# The gap between filled and empty levels of calcium-doped crystals and the choice of a candidate

Among 11 calcium-doped crystals, a crystal is sought whose gap between filled and empty levels is 5.0 eV, within 0.2 eV. Each candidate is calculated in turn with HSE06, using the unnamed code.

From earlier calculations, the candidates have the following values of change in volume per atom.

| candidate | crystal structure | defect | change in volume (%) |
|---|---|---|---|
| Mg2Ge | antifluorite | Ca-doped, cell of 24 atoms | 2.711 |
| Mg2AlAgS4 | I-42m | Ca-doped, cell of 64 atoms | 1.033 |
| LiO | P6_3/mmc | Ca-doped, cell of 72 atoms | 3.587 |
| CdS | zinc blende | Ca-doped, cell of 32 atoms | 1.271 |
| MgTe | R3m | Ca-doped, cell of 42 atoms | 1.355 |
| SrLu2O4 | Cmcm | Ca-doped, cell of 28 atoms | −1.232 |
| BaTiO3 | R3m | Ca-doped, cell of 45 atoms | −1.356 |
| ScN | rock salt | Ca-doped, cell of 54 atoms | 0.956 |
| MgSe | wurtzite | Ca-doped, cell of 36 atoms | 1.683 |
| SrSiO3 | cubic perovskite | Ca-doped, cell of 40 atoms | −0.811 |
| BaY2O4 | spinel | Ca-doped, cell of 56 atoms | −1.272 |

Earlier results for calcium-doped crystals show that those with a larger change in volume per atom mostly have a smaller gap between filled and empty levels. This guides the choice of candidates.

The search begins with Ca-doped Mg2AlAgS4. Its gap between filled and empty levels is calculated as 3.5 eV.

Since the result is too low, Ca-doped SrSiO3 is chosen next for its smaller change in volume per atom of −0.811 %. The result is 5.0 eV.

This crystal fulfils the requirement. No further candidates are examined.